Target: a density of 7.70 g/cm³ for HfTiVO6 (P3m1), within 0.02 g/cm³. Setting to vary: pressure. Each value is calculated with LDA in VASP. Only 0, 5, 10 and 15 GPa can be used as settings.

First run: 0 GPa. Result: 7.46 g/cm³. So far the value is too low. Physics helps here: pressure raises the density. The next run therefore uses 10 GPa and gives 7.71 g/cm³. The result lies within the tolerance, so the search is over. For exactly 7.70 g/cm³, interpolation gives a setting of about 9.60 GPa.